Adjustment of the pressure for a chosen minimum direct gap of BaSe (rock salt)

At what pressure does the minimum direct gap of BaSe (rock salt) come to 2.88 eV, within 0.01 eV? Calculations with HSE06@PBE in GPAW provide the answer. The crystal structures were relaxed beforehand with a different method, PBEsol. Only a fixed set of settings could be run, namely 0, 0.5, 1 and 2 GPa.

A first run at 2 GPa resulted in 2.82 eV.

Since the first result, taken at the outermost setting, was too low, only one direction was left to explore. The next run used 1 GPa and returned 2.88 eV. Since this value lies within the tolerance, no further runs were needed, and the search took two runs in total.